Screening films with (11-20) faces for a given surface energy

This section looks for a surface energy of 0.203 J/m², within 0.020 J/m², among 8 films with (11-20) faces. We compute the surface energy of each candidate separately, with PBEsol in VASP. Earlier calculations give the mean nearest-neighbour distance of each candidate. The table lists these values.

```json
[
  {"candidate": "ZnS(11-20)", "crystal structure": "R3m", "film": "5.7 Å", "mean nearest-neighbour distance (Å)": 2.2633},
  {"candidate": "Ga3SbP2(11-20)", "crystal structure": "P3m1", "film": "4.0 Å", "mean nearest-neighbour distance (Å)": 2.3452},
  {"candidate": "IrRuSi4(11-20)", "crystal structure": "R-3m", "film": "3.8 Å", "mean nearest-neighbour distance (Å)": 2.3476},
  {"candidate": "AlInSbP(11-20)", "crystal structure": "R3m", "film": "8.4 Å", "mean nearest-neighbour distance (Å)": 2.5008},
  {"candidate": "BaSrI2F2(11-20)", "crystal structure": "R-3m", "film": "4.3 Å", "mean nearest-neighbour distance (Å)": 2.8104},
  {"candidate": "ZnCdO2(11-20)", "crystal structure": "P3m1", "film": "10.1 Å", "mean nearest-neighbour distance (Å)": 1.9869},
  {"candidate": "CdHg2Te3(11-20)", "crystal structure": "P3m1", "film": "9.2 Å", "mean nearest-neighbour distance (Å)": 2.7660},
  {"candidate": "GaInBiSb(11-20)", "crystal structure": "R3m", "film": "9.1 Å", "mean nearest-neighbour distance (Å)": 2.7310}
]
```

Earlier results for films with (11-20) faces show that those with a larger mean nearest-neighbour distance mostly have a lower surface energy. This guides the choice of candidate.

1. GaInBiSb(11-20) is calculated first. It gives 0.359 J/m².
2. Too high. The next candidate should have a larger mean nearest-neighbour distance. BaSrI2F2(11-20), at 2.8104 Å, gives 0.142 J/m².
3. The last two results suggest, on a straight line, a mean nearest-neighbour distance of about 2.7881 Å. So CdHg2Te3(11-20) comes next, with 2.7660 Å. It gives 0.202 J/m².

This is the crystal that was looked for. The search took three runs.